Finding the biaxial strain in the (001) plane that gives MgZnS2 (P-4m2) a chosen mean nearest-neighbour distance

The question is which biaxial strain in the (001) plane brings the mean nearest-neighbour distance of MgZnS2 (P-4m2) to 2.3760 Å, within 0.0007 Å. Calculations with PBEsol in SIESTA 5.4.2 answer it. Runs are possible only at -0.75, 0, +0.75 and +1.5 %.

Run one is at 0 %. It gives 2.3801 Å. The value so far is too high. It is known that stretching a crystal usually moves its atoms apart. This points to -0.75 %. The run there gave 2.3757 Å. The result lies within the tolerance. No further runs are needed.